At which strain along [010] under uniaxial stress does the volume per atom of MgZn3O4 (Amm2) come to 12.876 Å³, within 0.010 Å³? This was determined from PBE calculations in VASP. It should be kept in mind that calculations are possible at -3, -2, -1 and 0 % and at no other settings.

The first run, at 0 %, gives 12.903 Å³.

The value so far is too high. Since stretching a crystal usually gives it more volume, the next run uses -1 %, which gives 12.847 Å³. No setting was found that meets the tolerance. The target of 12.876 Å³ lies between the results for the neighbouring settings -1 % and 0 %, but neither result falls within tolerance. The closest is 0 %, with 12.903 Å³. A straight line between the two results reaches the target at about -0.5 %.